### Search over pressure for the volume per atom of AlB3As2N2 (Pmm2)

The question was at which pressure the volume per atom of AlB3As2N2 (Pmm2) reached 12.93 Å³, within 0.06 Å³. It was answered with LDA calculations in GPAW. Runs were available for 0, 2, 4 and 6 GPa, and only for these.

Starting at 6 GPa, the calculation returned 11.82 Å³.

2 GPa was run next and gave 12.48 Å³. It lay on the side indicated by physics, since pressure lowers the volume per atom and the value so far had been too low.

The straight line through the last two points crossed the target at about -0.7 GPa. At 0 GPa, the nearest setting, the result was 12.97 Å³.

This was within the tolerance, and the search ended after three runs.